Calculations with r2SCAN in VASP 6.6.1 were used to find at which thickness of a hydrogen-capped film with (110) faces the ionisation energy of C (diamond) came to 2.953 eV, within 0.020 eV. The available settings were limited to 3.8, 8.8, 13.8 and 18.9 Å, and no runs were made at other values.

The first run, at 8.8 Å, gave 3.129 eV. Because the value was too high and the direction of change was not yet known, 18.9 Å was tried next, with a result of 2.957 eV. This was within the tolerance, and the search ended.